# The pressure at which HfTiPb2O6 (Amm2) reaches a target lattice parameter a

I looked for the pressure at which the lattice parameter a of HfTiPb2O6 (Amm2) reaches 3.9800 Å, within 0.0020 Å, by calculating it with PBEsol in VASP 6.6.1. Only 0, 1.5, 3 and 6 GPa can be used as settings.

A first run at 0 GPa results in 4.0176 Å. I found the value to be too high. As pressure usually shortens the lattice parameters, the next setting to try was 3 GPa, and it gave 3.9993 Å.

A linear estimate from the last two points gives about 6.2 GPa, so I chose the nearest available setting, 6 GPa. This yields 3.9790 Å. This falls within the tolerance, which ends the search after three runs.